# Minimum direct gap of CsMgCl3 (P6_3/mmc) as a function of biaxial strain in the (0001) plane

We determine, with r2SCAN+D3(BJ) in GPAW 26.7.0, the biaxial strain in the (0001) plane at which CsMgCl3 (P6_3/mmc) attains a minimum direct gap of 5.973 eV to within 0.010 eV. Structures were relaxed beforehand with PBE. The accessible settings are restricted to -3.6, -2.4, -1.2 and 0 %.

At 0 %, the result is 5.902 eV.

Since the first run used an end setting and fell short, the remaining candidates lie on one side only. The next run, at -2.4 %, gives 6.042 eV.

Linear estimation puts the target at about -1.2 %. The nearest setting available is -1.2 %, giving 5.974 eV.

The result lies within tolerance, so the search stops after three runs.

The complete sequence of runs is given in the following table.

| strain (%) | minimum direct gap (eV) |
|---|---|
| 0 | 5.902 |
| -2.4 | 6.042 |
| -1.2 | 5.974 |